At what biaxial strain in the (0001) plane does the Fermi velocity of MoP (WC type) come to 6.369 ×10⁵ m/s, within 0.020 ×10⁵ m/s? I answered this with PBE calculations in CP2K. For this part of the report, the only settings that could be modelled were -1.5, -1, -0.5 and 0 %.

A first run was made at 0 %, and the result is 6.110 ×10⁵ m/s. The first run used the setting at one end of the available range, and the value it gave was too low. This meant that only the settings on one side of it were left to try, so the next run used -0.5 %, which gave 6.252 ×10⁵ m/s. A linear estimate from the last two runs puts the target at roughly -0.91 %, so the next run was at -1 %, the closest setting available. It gives 6.383 ×10⁵ m/s. This lies close enough to the target of 6.369 ×10⁵ m/s, and the search was therefore stopped after three runs.

The runs are set out below in the order they were done.

```
strain (%)  mean Fermi velocity (×10⁵ m/s)
0                                    6.110
-0.5                                 6.252
-1                                   6.383
```